ZnGa6SiN8 (Pm): solving for the pressure at a wanted volume per atom

For ZnGa6SiN8 (Pm), I searched for the pressure that gives a volume per atom of 11.27 Å³ within 0.03 Å³, using PET-OMat-S in UPET. There are no runs outside 0, 3, 6, 9 and 12 GPa, so intermediate settings cannot be checked.

A first run at 9 GPa yields 10.94 Å³.

Current result: too low. Pressure lowers the volume per atom, so the correction points one way, and 6 GPa is the next run. It gives 11.10 Å³.

Fitting a line through the last two results puts the target near 2.8 GPa. I ran the nearest setting, 3 GPa: 11.28 Å³.

That is close enough to 11.27 Å³ to be within the tolerance, so no further runs are needed.

Below is the complete record of runs, in chronological order.

```
pressure (GPa)  volume per atom (Å³)
9                              10.94
6                              11.10
3                              11.28
```